The maximum zone-centre phonon frequency without LO shift of Cu2SiS3 (Cmc2_1) as a function of biaxial strain in the (001) plane

A series of r2SCAN calculations in the unnamed code was undertaken to establish the biaxial strain in the (001) plane at which the maximum zone-centre phonon frequency without LO shift of Cu2SiS3 (Cmc2_1) lies within 2.0 cm⁻¹ of 557.0 cm⁻¹. The runs are restricted to -3, -2, -1 and 0 %, and no other settings are available.

The initial run was made at 0 % and produced 553.5 cm⁻¹.

The starting setting was the most extreme one available. Its value fell short of the target. Settings on the far side do not exist, so the search moved the other way. With -1 %, the value is 562.7 cm⁻¹.

No setting meets the tolerance. The neighbouring settings -1 % and 0 % give results on either side of the target of 557.0 cm⁻¹, but neither lies close enough to it. The closer of the two is 0 %, at 553.5 cm⁻¹. Linear interpolation between the two results places the target at approximately -0.4 %.